Here we have 14 crystals of space group P3m1, and we look for one with an effective hole mass of 1.260 mₑ, within 0.040 mₑ. The effective hole mass is calculated for one candidate at a time with r2SCAN+rVV10 in VASP. Here is the band gap for each candidate, as found in earlier calculations:

| candidate | band gap (eV) |
|---|---|
| ScGeBi3S7 | 1.16 |
| Hf4SeS7 | 1.21 |
| GeBiSb3Se7 | 0.31 |
| ZrHfSeS3 | 0.84 |
| LiInTe2 | 0.70 |
| Al3Sb2As | 0.82 |
| In8TeSe6S | 0.68 |
| ScGe2SbS5 | 0.86 |
| GeBi3SbS7 | 0.81 |
| WMoTe2S2 | 0.63 |
| ZrPCl | 2.12 |
| HfSnSe3S | 0.60 |
| WMoSe3S | 0.98 |
| GeBi3SbTe7 | 0.66 |

We can use a trend seen in earlier results for crystals of space group P3m1. Those with a larger band gap mostly have a larger effective hole mass, which tells us where to look. We start with Hf4SeS7. Its effective hole mass comes out as 0.733 mₑ. To bring the value up, we go to a crystal with a larger band gap: ZrPCl, at 2.12 eV. This gives 1.257 mₑ. This crystal meets the target of 1.260 mₑ, so no more candidates need to be checked. In total the search took two runs.